Search for the biaxial strain in the (111) plane that brings the Fermi velocity of Al (fcc) to 14.981 ×10⁵ m/s, within 0.010 ×10⁵ m/s. The values are calculated with LDA in SIESTA 5.4.2. Only the following settings are available: -0.8, 0, +0.8 and +1.6 %.

First run: 0 %, giving 15.006 ×10⁵ m/s. Too high. A single run cannot tell which way to go. The next run is at +1.6 %: 14.872 ×10⁵ m/s.

The target falls between the runs at 0 % and +1.6 %. Next: +0.8 %, with 14.949 ×10⁵ m/s. Neighbouring settings 0 % and +0.8 % bracket the target 14.981 ×10⁵ m/s. Both results miss the tolerance. So no available setting works. The nearest result belongs to 0 %: 15.006 ×10⁵ m/s. Interpolating linearly gives about +0.35 %.